Which share of Sn replaced by Ta gives ZnSnO3 (R-3) the right lattice parameter a

The question here is at which share of Sn replaced by Ta the lattice parameter a of ZnSnO3 (R-3) reaches 5.3078 Å, within 0.0020 Å. We'll answer it with PBEsol calculations in the unnamed code. Keep in mind that the choices are 0, 7.14, 12.5 and 25 %. We can't do a run at any other setting.

Starting at 25 %, we get 5.3381 Å. Too high on the first try, and that was at the end of the range, so there is nothing further in that direction. We go to 7.14 %, which comes out at 5.3160 Å. A linear estimate based on the last two runs says about 0.5 %. The nearest setting we have is 0 %, giving 5.3076 Å. That lands inside the tolerance around the target of 5.3078 Å, so we stop.

Here is the whole sequence of runs, first to last.

```
share replaced (%)   a (Å)
25                  5.3381
7.14                5.3160
0                   5.3076
```